**Picking out one of the crystals that contain vanadium by its volume per atom**

Which of these 14 crystals that contain vanadium has a volume per atom of 9.72 Å³, within 0.30 Å³? We find out by calculating volume per atom for one candidate after another with SevenNet-l3i5 in SevenNet.

The table below gives the mean atomic mass for all candidates, known in advance.

```
candidate,structure,mean atomic mass (u)
Ti2TaVC4,C2/m,47
VN,P4/nmm,32
VAu4,I4/m,168
V2MnCo,P4/mmm,54
V2C,CdI2 type,38
NbVW2,C2/m,128
TiTaVC3,Imm2,53
VN,WC type,32
Hf2Nb2VC5,R3m,65
VZn2AsO7,C2/m,34
VCo2NiSi2,P2_1/m,47
VMoC2,R-3m,43
HfTi4VN6,P3m1,42
Y2V2AlSb,Amm2,71
```

So to pick the next candidate, we lean on what earlier results show for crystals that contain vanadium: those with a higher mean atomic mass mostly have a larger volume per atom.

First up is Ti2TaVC4: 10.24 Å³. Too high. Next is HfTi4VN6, whose mean atomic mass is lower at 42 u, and it gives 9.80 Å³. This crystal fits, and the search ends after two runs.